# Selecting from crystals of the Cu3Au type by density of states near the Fermi level

Among 16 crystals of the Cu3Au type, we seek one with a density of states near the Fermi level of 0.51 states/eV per atom ± 0.04 states/eV per atom, computing candidates in turn with AM05 using Quantum ESPRESSO 7.5. Earlier calculations give the volume per atom of each candidate:

```json
[
  {"candidate": "FePd3", "volume per atom (Å³)": 14.0},
  {"candidate": "Cu3Au", "volume per atom (Å³)": 12.8},
  {"candidate": "ZnAg3", "volume per atom (Å³)": 15.9},
  {"candidate": "ZnPt3", "volume per atom (Å³)": 14.4},
  {"candidate": "Mg3In", "volume per atom (Å³)": 22.3},
  {"candidate": "FePt3", "volume per atom (Å³)": 14.2},
  {"candidate": "ZnGa3", "volume per atom (Å³)": 16.5},
  {"candidate": "Li3Si", "volume per atom (Å³)": 15.1},
  {"candidate": "Zr3Al", "volume per atom (Å³)": 20.3},
  {"candidate": "MnNi3", "volume per atom (Å³)": 10.6},
  {"candidate": "Ag3Au", "volume per atom (Å³)": 16.7},
  {"candidate": "Ir3Si", "volume per atom (Å³)": 13.5},
  {"candidate": "VPt3", "volume per atom (Å³)": 14.4},
  {"candidate": "Mg3Al", "volume per atom (Å³)": 20.8},
  {"candidate": "Ni3Pt", "volume per atom (Å³)": 11.5},
  {"candidate": "AgPt3", "volume per atom (Å³)": 15.2}
]
```

Earlier results for crystals of the Cu3Au type show that a larger volume per atom mostly goes with a lower density of states near the Fermi level, which guides the choice.

For Mg3Al, the first candidate, the density of states near the Fermi level is 0.41 states/eV per atom. The result falls short of the target. Next is Ag3Au, with a smaller volume per atom of 16.7 Å³, which yields 0.26 states/eV per atom. The result of Ag3Au moved away from the target, against the rule of thumb, so the volume per atom is not all that counts. The search continues. To raise the result, the next candidate has a smaller volume per atom: Li3Si at 15.1 Å³, yielding 0.52 states/eV per atom. This crystal fulfils the requirement, and the search is complete after three runs.